## Which strain along [100] under uniaxial stress gives W2MoO9 (Cmmm) the density we want

This search looks for the strain along [100] under uniaxial stress that gives W2MoO9 (Cmmm) a density of 5.564 g/cm³, within 0.008 g/cm³. All runs use PBE in VASP 6.6.1. Only a fixed set of settings is available for runs, namely -2, -1, 0, +1 and +2 %.

Our first run is at 0 %, with a result of 5.480 g/cm³.

Given that stretching a crystal usually lowers its density, and with the last value too low, the search moves on to -2 %. That run gives 5.562 g/cm³.

With that, the result is inside the tolerance and no further runs are needed.